# A wanted maximum zone-centre phonon frequency without LO shift among crystals that contain iron: work so far

This search covers 13 crystals that contain iron. The target is a maximum zone-centre phonon frequency without LO shift of 611.70 cm⁻¹, with a tolerance of 20.00 cm⁻¹, and I calculate the candidates singly with PBEsol in VASP 6.6.1.

The mean atomic mass of each candidate is already known and is listed below.

| candidate | mean atomic mass (u) |
|---|---|
| FePd3 (Cu3Au type) | 93.78 |
| InFeO3 (cubic perovskite) | 43.73 |
| VAlFe2 (Heusler) | 47.40 |
| TiFe2Sn (Heusler) | 69.57 |
| GaFe3C (Pm-3m) | 49.85 |
| MnFeNi6 (P4/mmm) | 57.87 |
| CrFeB4 (P-6m2) | 25.18 |
| HfVFe2 (Heusler) | 85.28 |
| LiTiFePt (F-43m) | 76.43 |
| Fe2CoGe (F-43m) | 60.81 |
| Zr2Fe4SnC (P4/mmm) | 67.07 |
| Fe2Ni (antifluorite) | 56.79 |
| CdFe2O4 (I4_1/amd) | 41.16 |

Earlier results for crystals that contain iron show that those with a higher mean atomic mass mostly have a lower maximum zone-centre phonon frequency without LO shift, and I used this to guide my choice.

First I calculated HfVFe2, and the maximum zone-centre phonon frequency without LO shift is 221.37 cm⁻¹. The value is below the target. I therefore chose VAlFe2, with its lower mean atomic mass of 47.40 u, and got 389.94 cm⁻¹. The value is too low. So the next pick is CrFeB4, whose mean atomic mass is lower, at 25.18 u. It gives 771.92 cm⁻¹. Drawing a straight line through the two latest results suggests a mean atomic mass of roughly 34.50 u. The closest remaining crystal is CdFe2O4, at 41.16 u, which yields 615.41 cm⁻¹. This crystal meets the target of 611.70 cm⁻¹, and I stopped the search here.